Using PET-OMat-S in UPET, I searched for the biaxial strain in the (001) plane at which the in-plane stress of Na2S (antifluorite) equals −0.950 GPa, within a tolerance of 0.090 GPa. Only the settings -1.6, -0.8, +0.8 and +1.6 % can be run, and no values in between.

At +1.6 %, the first calculation gave 0.886 GPa. With the result too high, I relied on the fact that more stretching needs more tensile stress. That points towards −0.8 %, which gave −0.412 GPa. On a straight line through the two latest runs, the target falls at about −1.79 %. The run at −1.6 %, the closest available, gave −0.901 GPa. As this is within the tolerance, no further runs were needed. The search took three runs in total.